Target: a volume per atom of 24.54 Å³ for SnSe2 (CdI2 type), to within 0.01 Å³, by varying the strain along [1-100] under uniaxial stress. Calculations were done with LDA in CP2K. We can carry out calculations at -2.25, -1.5, -0.75 and 0 %, and at no other settings.

The first run, at -0.75 %, gives 24.64 Å³. The value so far is too high. Since stretching a crystal usually gives it more volume, the next run uses -2.25 %, which gives 24.53 Å³.

Close enough to 24.54 Å³, so the search is complete. An interpolation puts exactly 24.54 Å³ at about -2.114 %.